Here I looked for the share of Sn replaced by Ge that gives Si3Sn (Fmm2) a shear modulus of 43.0 GPa, allowing a deviation of 0.5 GPa. All runs used r2SCAN in the unnamed code. Since the calculations can only be done at 0, 33.3, 66.7 and 100 %, the question really comes down to which of these settings gets closest.

The first run, at 66.7 %, gives 46.2 GPa. The value is too high, but a single run cannot show which way the setting should change. A second run at 0 % gives 40.5 GPa. A linear estimate from the last two runs suggests 29 %. I ran the nearest available setting, 33.3 %, and got 43.2 GPa. That is close enough to 43.0 GPa, so no further runs were needed.